The 14 crystals of space group P-1 are searched for a volume per atom of 12.519 Å³, within 0.400 Å³, by calculating one candidate at a time with r2SCAN+D3(BJ) in the unnamed plane-wave code. Already known for all candidates is the mean atomic mass:

```
candidate	mean atomic mass (u)
P2H2C9S2Cl2	18.06
HC4BrN	20.42
H16Se2C11	10.56
H7C14IN2	13.76
H5SeC9ClO	14.33
NiH12C12N2Cl4	12.41
As2H2C9S2Cl2	23.23
AsH2C8SF3	17.47
ZrHfSe6	92.94
PdH12C12N2Cl4	13.95
Sb2H2C9S2Cl2	28.74
H2C9S2Br2N2	21.30
C4S3Cl4	26.00
HC4NCl	14.07
```

The choice is guided by earlier results for crystals of space group P-1: where the mean atomic mass is higher, the volume per atom is mostly larger as well. First candidate: P2H2C9S2Cl2, giving 15.165 Å³. This is too high, so a crystal with a lower mean atomic mass comes next: H16Se2C11, with 10.56 u. It gives 9.328 Å³. By a straight line through the last two results, the target lies at a mean atomic mass of about 14.66 u. H5SeC9ClO (14.33 u) is nearest and yields 11.301 Å³. To bring the value up, AsH2C8SF3 with a higher mean atomic mass (17.47 u) is calculated next: 12.544 Å³. AsH2C8SF3 meets the target of 12.519 Å³ with 12.544 Å³, after four runs.